The pressure is varied until the band gap of Cs2AgBiCl6 (Fm-3m), calculated with HSE06@PBE in GPAW 26.7.0, lies within 0.01 eV of 2.70 eV. Relaxation of the structures was done separately, with PBEsol. Calculations are available only at 0, 1, 2 and 4 GPa.

Starting at 0 GPa, the value is 2.77 eV. At the first setting, which lies at one end of those available, the value is too high. It follows that the next candidate is 1 GPa. This run gives 2.70 eV. This meets the target of 2.70 eV within the tolerance after two runs.